The goal is to find the strain along [001] under uniaxial stress at which the mean nearest-neighbour distance of Sb2S3 (Pnma) comes to 2.512 Å, give or take 0.001 Å. The tool for this is r2SCAN+D3(BJ), run in VASP. Runs were possible at a fixed set of values, namely -1.5, -0.75, 0, +0.75 and +1.5 %.

A first run at 0 % returns 2.507 Å. That is too low. A single run does not show which way to go, so a second run follows at +0.75 %. It gives 2.504 Å.

By a linear estimate, the target lies near -1.25 %. The next run uses the closest setting, -1.5 %. It returns 2.512 Å. The value falls within the tolerance. With three runs, the search is complete.